### Adjusting share of P replaced by N to reach a target bulk modulus in AlGa5As3P3 (Pm)

The aim is to find the share of P replaced by N at which the bulk modulus of AlGa5As3P3 (Pm) reaches 90.5 GPa, within 1.0 GPa, using PBEsol calculations in the unnamed plane-wave code. For now, the runs are limited to the settings 0, 33.3, 66.7 and 100 %.

The first run, at 0 %, gives 77.3 GPa. Too low at the extreme setting means the remaining settings are all on one side. The next run uses 33.3 % and returns 82.1 GPa. Following a linear estimate from the last two results, the target lies near 92 %, so the next run is at 100 %. It gives 106.5 GPa. From the last two runs, a straight line puts the target at about 56 %. Closest to that is 66.7 %, with a result of 90.8 GPa. That is close enough to 90.5 GPa, and the search stops after four runs.